### Adjusting biaxial strain in the (0001) plane to reach a specified volume per atom in Ni3S2 (R32)

The aim is to find the biaxial strain in the (0001) plane at which Ni3S2 (R32) has a volume per atom of 13.8 Å³, within 0.1 Å³. Each run is a rev-vdW-DF2 calculation in VASP. Calculations are limited to -3, -1.5, 0, +1.5 and +3 %.

A first calculation at 0 % yields 13.2 Å³. The result so far is too low, and stretching a crystal usually gives it more volume. This points to +1.5 %. Result: 13.5 Å³. From the last two runs, a linear estimate gives roughly +3.0 %. The closest setting that can be used is +3 %. It yields 13.8 Å³. This is within the tolerance, and the search ends after three runs.